Screening crystals that contain gallium for a target band gap

The task is to find which of 11 crystals that contain gallium has a band gap of 4.6 eV, within 0.1 eV. The band gap is calculated for one candidate at a time with PBE in Quantum ESPRESSO. For each candidate, the volume per atom from earlier calculations is given in the following table.

| candidate | structure | volume per atom (Å³) |
|---|---|---|
| Ga4BiP3 | P-4m2 | 23.5 |
| Y4GaN5 | R-3m | 13.8 |
| GaIn4Sb4P | Cm | 32.9 |
| GaTe | NiAs type | 26.2 |
| Ga3BP4 | P-43m | 18.3 |
| YGa2Ni2C | I4/mmm | 15.3 |
| AlGa3P4 | P-43m | 20.9 |
| LiGaTeS | P3m1 | 21.0 |
| Al3GaO6 | R32 | 9.1 |
| AlGaCu2Se4 | I-4 | 22.4 |
| Ga5SbP4 | Imm2 | 22.5 |

Among crystals that contain gallium, a larger volume per atom has in earlier results mostly gone with a smaller band gap, and the choice is made accordingly.

The first candidate is Y4GaN5, with a calculated band gap of 0.6 eV.

As the result lies below the target, Al3GaO6 is chosen next for its smaller volume per atom of 9.1 Å³. It yields 4.6 eV.

With this result the target of 4.6 eV is met within the tolerance, and the search among the crystals ends here.